# Searching crystals that contain copper for a wanted refractive index

Using r2SCAN+D4 in the unnamed plane-wave code, I compute the refractive index of one candidate after another among 8 crystals that contain copper until one is at 2.5 to within 0.1. Geometries: relaxed earlier with r2SCAN, then kept fixed for these calculations. Listing the band gap of each candidate, taken from calculations done before:

```
candidate           band gap (eV)
CuAg2Se2C3SN3 (Cm)           2.16
CuAg2Se3C3N3 (Cm)            2.03
Ba2CuAgO3 (Cm)               1.89
AlGaCu2S4 (I-4)              1.71
CuAg2C3S3N3 (Cm)             2.38
CuAg2SeC3S2N3 (Cm)           2.25
CuPN2 (I-42d)                2.12
Ba2Cu2O3 (C2/m)              2.17
```

Earlier results for crystals that contain copper show that those with a larger band gap mostly have a lower refractive index. I use this to choose the next candidate. Starting with Ba2Cu2O3, I get a refractive index of 2.1. Below target. Next candidate: Ba2CuAgO3, band gap 1.89 eV, which is smaller. It gives 2.1. That is too low, so next is a crystal with a smaller band gap: AlGaCu2S4, at 1.71 eV. It gives 2.6. Close enough to 2.5. This is the one.